The search determines the pressure at which the density of Al3Cu4Ru3 (Pm) reaches 8.51 g/cm³ to within 0.02 g/cm³, using PBEsol calculations in VASP. The runs are restricted to 0, 2.5, 5 and 10 GPa.

The search starts at 0 GPa, with 8.30 g/cm³. It is known that pressure raises the density. As the value obtained so far is too low, 5 GPa is chosen next and yields 8.52 g/cm³. This meets the target within the tolerance and concludes the search.